## Dependence of the Fermi velocity of IrSn2 (fluorite) on pressure

Calculations with PW91 in SIESTA are used to locate the pressure at which the Fermi velocity of IrSn2 (fluorite) equals 7.341 ×10⁵ m/s to within 0.010 ×10⁵ m/s. Runs are available only at 0, 1, 2 and 3 GPa.

At 1 GPa, the starting point, the result is 7.270 ×10⁵ m/s. The value falls short of the target. With a single point the direction is unknown, so the next run is at 0 GPa, giving 7.198 ×10⁵ m/s. From the last two runs, a straight line places the target at roughly 2.0 GPa, so the nearest available setting, 2 GPa, is run next and gives 7.347 ×10⁵ m/s. The result matches the target of 7.341 ×10⁵ m/s within the tolerance, so the search stops after three runs.